Search of crystals of three elements for a target maximum zone-centre phonon frequency without LO shift

Objective: identify which of 11 crystals of three elements has a maximum zone-centre phonon frequency without LO shift of 689.8 cm⁻¹, within 20.0 cm⁻¹. The maximum zone-centre phonon frequency without LO shift is calculated with PET-OMAD-S in UPET, one candidate at a time. Known volumes per atom of the candidates, from earlier calculations, are as follows.

```
candidate  structure  volume per atom (Å³)
Hf2TaC3        P-3m1                  11.7
Lu2H2C         I-4m2                  19.0
Sc2AlGa       P4/mmm                  18.4
LaScP         I4/mmm                  22.5
Mo6BC3          Amm2                  10.9
ScAlSb2          R3m                  31.8
NaLiSe        P4/nmm                  19.7
LiCuSb        P6_3mc                  17.4
ZrSnS4          Imma                  22.9
NbV2Si6         C222                  13.1
CoAsO3          P4mm                  10.4
```

The choice of candidate follows a trend seen in earlier results for crystals of three elements. There, a larger volume per atom mostly comes with a lower maximum zone-centre phonon frequency without LO shift.

Mo6BC3 is calculated first. Its maximum zone-centre phonon frequency without LO shift is 575.0 cm⁻¹. To raise the value, a crystal with a smaller volume per atom is taken: CoAsO3, at 10.4 Å³. Its result is 686.6 cm⁻¹. This is the crystal sought, and the search ends.